The search covers 9 crystals that contain lead for a maximum zone-centre phonon frequency without LO shift of 228.45 cm⁻¹ ± 20.00 cm⁻¹. Each candidate is calculated separately with PET-OMat-S in UPET 0.3.1. The table lists the mean nearest-neighbour distance of every candidate, taken from earlier calculations.

| candidate | structure | mean nearest-neighbour distance (Å) |
|---|---|---|
| Zn2Pb3Se2S3 | R3m | 2.6259 |
| Cs2GePbI6 | P4/mmm | 3.3030 |
| Cu2PbPN | P4/mmm | 2.2528 |
| ZrGe5Pb4 | I-4 | 2.7413 |
| Si5PbC6 | P31m | 1.9220 |
| Ge4PbTe3Se2 | I4mm | 2.7752 |
| Si3Ge2PbC2 | P3m1 | 2.1751 |
| HgPb3S4 | R-3m | 2.9311 |
| Zr3Hf2Pb | P-6m2 | 3.1421 |

Earlier results for crystals that contain lead show that those with a larger mean nearest-neighbour distance mostly have a lower maximum zone-centre phonon frequency without LO shift. This guides the choice of the next candidate.

Candidate one, Zr3Hf2Pb, yields 170.74 cm⁻¹. The value is too low. HgPb3S4, whose mean nearest-neighbour distance is smaller at 2.9311 Å, gives 232.81 cm⁻¹. The result lies within the tolerance, so the search stops at this crystal.